I searched 16 crystals of space group Imm2 for a minimum direct gap of 0.853 eV, with a tolerance of 0.070 eV, calculating one candidate at a time with PW91 in FLEUR MaX-R8.1. All geometries had been relaxed with PBEsol before I ran these calculations. The table below gives the known mean atomic mass of each candidate.

<table>
<tr><th>candidate</th><th>mean atomic mass (u)</th></tr>
<tr><td>Si4GeSn</td><td>50.61</td></tr>
<tr><td>Cd2HgSeS2</td><td>94.75</td></tr>
<tr><td>Mg2Hg3Te5</td><td>128.84</td></tr>
<tr><td>SiGe2</td><td>57.78</td></tr>
<tr><td>Al3As2P</td><td>43.63</td></tr>
<tr><td>Mg2Hg3Se5</td><td>104.52</td></tr>
<tr><td>YScInN3</td><td>48.45</td></tr>
<tr><td>Al2InSb3</td><td>89.01</td></tr>
<tr><td>LuScInN3</td><td>62.79</td></tr>
<tr><td>ScAlInN3</td><td>38.13</td></tr>
<tr><td>MgCd2SeS2</td><td>65.37</td></tr>
<tr><td>Mg2Zn3O5</td><td>32.47</td></tr>
<tr><td>LuGaO3</td><td>58.54</td></tr>
<tr><td>Ga3As2P</td><td>65.00</td></tr>
<tr><td>ZnCd2SeS2</td><td>72.22</td></tr>
<tr><td>Al2InP3</td><td>43.62</td></tr>
</table>

Earlier results for crystals of space group Imm2 suggest that the minimum direct gap is mostly smaller when the mean atomic mass is higher. That guided my choice.

For Cd2HgSeS2, my first candidate, the minimum direct gap is 0.284 eV.

To bring the value up, ZnCd2SeS2 is chosen for its lower mean atomic mass (72.22 u). Result: 1.120 eV.

A linear estimate from the last two results gives a mean atomic mass of roughly 79.42 u, so I went with Al2InSb3 (89.01 u), the closest left, and got 0.807 eV.

This is the one, and the search ends here.